# Target band gap in films that contain magnesium

The target is a band gap of 5.637 eV, within 0.100 eV. The candidates are 9 films that contain magnesium. They are calculated one after the other with LDA in VASP 6.6.1. For each candidate, the mean nearest-neighbour distance is known from earlier calculations. The table shows these values.

| candidate | crystal structure | film | mean nearest-neighbour distance (Å) |
|---|---|---|---|
| Mg4CdO5(010) | Immm | 4.3 Å | 2.103 |
| MgCuO2(001) | I4_1/amd | 6.8 Å | 2.001 |
| Mg2Ni(101) | I4/mcm | 4.0 Å | 2.428 |
| MgZn2S3(010) | Cc | 5.7 Å | 2.265 |
| Mg2ZnO3(10-10) | P-3m1 | 5.1 Å | 1.883 |
| Mg4SiGe(101) | P4/mmm | 7.2 Å | 2.679 |
| LuMg3(111) | Cu3Au type | 13.0 Å | 3.153 |
| MgAl2InSi2(100) | Pmn2_1 | 4.0 Å | 2.524 |
| MgF2(001) | rutile | 4.5 Å | 1.872 |

Among films that contain magnesium, those with a larger mean nearest-neighbour distance mostly have a smaller band gap. We use this trend to choose the next candidate. The search begins with Mg4SiGe(101). The result is 0.595 eV. Below target. We move to a smaller mean nearest-neighbour distance and calculate MgF2(001), at 1.872 Å. This gives 5.656 eV. This is within the tolerance. The search is complete.